## Electronic permittivity of SiO2 (rutile) as a function of biaxial strain in the (110) plane

The aim is the biaxial strain in the (110) plane giving SiO2 (rutile) an electronic permittivity of 3.521, within 0.009, found by PBEsol calculations in VASP. Values exist only at 0, +1.5, +3 and +4.5 %, with no intermediate settings.

Run one, at +4.5 %, gives 3.649. The next run uses +3 % and gives 3.578. It lies on the only remaining side, because the first run, at an extreme setting, was too high. A linear estimate places the target at about +1.8 %. The run at the nearest setting, +1.5 %, yields 3.517. This meets the target within the tolerance and concludes the search.